A transverse speed of sound of 1.3 km/s, within 0.1 km/s, is sought among 12 crystals of four elements. Candidates are calculated one after another with PET-OMat-S in UPET 0.3.1.

Earlier calculations give the volume per atom of each candidate. The table below lists them.

```
candidate    structure  volume per atom (Å³)
BeAl2SiAs4       I-42m                  21.5
CdAg2SiTe4        Aem2                  32.8
Ti3Cr3Al2C4       P3m1                  11.5
SnPb2SeS2       I4/mmm                  27.3
Ni4SiGeO8        F-43m                   9.9
CdAg2SnSe4        Ama2                  29.3
Al2Ga3Sb4P          Cm                  28.1
FeNiCu5Pt         Amm2                  12.3
CoNi2RuSi8        P2/m                  13.7
HfTiSi2Ge2          C2                  16.2
TiCo6Si3Pb3       P3m1                  14.7
La4Mn3FeSi4       Pmm2                  20.8
```

Earlier results for crystals of four elements suggest a rule. A larger volume per atom mostly comes with a lower transverse speed of sound. Candidates were chosen with this in mind.

Ni4SiGeO8 is calculated first. Its transverse speed of sound comes out as 4.0 km/s.

This lies above the target. A larger volume per atom is needed. CdAg2SnSe4 has 29.3 Å³ and gives 1.3 km/s.

The crystal meets the condition. The search took two runs.